**Looking through crystals of four elements for a set value of formation energy**

The question: which of 12 crystals of four elements has a formation energy of -1.7671 eV/atom, within 0.0600 eV/atom? We calculate the formation energy with MACE-MPA-0 in MACE, one candidate at a time.

Earlier calculations give us the mean nearest-neighbour distance of every candidate, listed below.

```
candidate    structure  mean nearest-neighbour distance (Å)
Zr2Hf2SnS10       R-3m                               2.5871
Al3CuP2Te2       P-4m2                               2.4665
Pt3RuSi3Ge          R3                               2.5104
Mg3Zn2HgO6          Cm                               2.0109
YTlSn2O6         I-42m                               2.2018
NaMg4As2P       P4/mmm                               2.7580
AlGaAg2O4        P-3m1                               2.0225
TiZnCu2S4        I-42m                               2.3216
Mg2Zn3CdO6        P31m                               2.0048
HfTi3Al2C2        P3m1                               2.3241
Al2Ni2CuAg        Amm2                               2.4596
ScVIr6B          F-43m                               2.2298
```

The choice is guided by earlier results for crystals of four elements, in which those with a larger mean nearest-neighbour distance mostly have a higher formation energy.

Starting with Pt3RuSi3Ge, we get -0.4204 eV/atom.

The value is too high. Going to a smaller mean nearest-neighbour distance, the next candidate is AlGaAg2O4 at 2.0225 Å, giving -1.7275 eV/atom.

So this is the crystal we wanted, and the search ends here.